Biaxial strain in the (001) plane required for a chosen minimum direct gap in Al3SbAs2 (I-4m2)

At what biaxial strain in the (001) plane does the minimum direct gap of Al3SbAs2 (I-4m2) reach 1.295 eV, within 0.007 eV? We answer this with LDA calculations in CP2K 2026.2. Only -2, -1, 0, +1 and +2 % can be used as settings for the runs.

The run at 0 % comes out at 1.274 eV. That is too low, and one run does not show which way to go, so we tried -2 % next, which gives 1.314 eV. A straight line through the last two runs reaches the target at about -1.0 %. The nearest available setting is -1 %, which gives 1.297 eV. Close enough to 1.295 eV, so the search is complete.